**Finding a crystal with a chosen maximum lasting d-shell moment among crystals of three elements**

This entry searches 10 crystals of three elements for a maximum lasting d-shell moment of 2.8 μB. A deviation of 0.1 μB is accepted. Each candidate is calculated in turn with PBEsol+DMFT in w2dynamics. Relaxation of the structures was done separately, with PBEsol. The calculations assume a paramagnet at 600 K.

Earlier calculations give the maximum instantaneous d-shell moment of each candidate. The table lists these values.

| candidate | max. instantaneous moment of a d shell (μB) |
|---|---|
| LaCuO3 (cubic perovskite) | 0.9 |
| VSiO2 (R-3m) | 1.8 |
| MnFeB (P4/mbm) | 2.0 |
| MnInPd2 (Heusler) | 4.1 |
| Al2PtMo (P4/mmm) | 1.8 |
| NdAl2Ni (Cmcm) | 1.0 |
| MgTiN2 (I-42d) | 1.4 |
| MnNiGe (P6_3/mmc) | 3.1 |
| TiAl10W (P312) | 1.7 |
| CoNiPt4 (P4/nmm) | 1.8 |

Earlier results for crystals of three elements show a trend. Those with a larger maximum instantaneous d-shell moment mostly have a larger maximum lasting d-shell moment. This guides the choice of candidate.

The first candidate is VSiO2. Its maximum lasting d-shell moment comes out as 0.7 μB.

A result that is too low calls for a larger maximum instantaneous d-shell moment. The candidate MnNiGe has 3.1 μB. It yields 2.8 μB.

This result meets the target of 2.8 μB. The search ends with this crystal.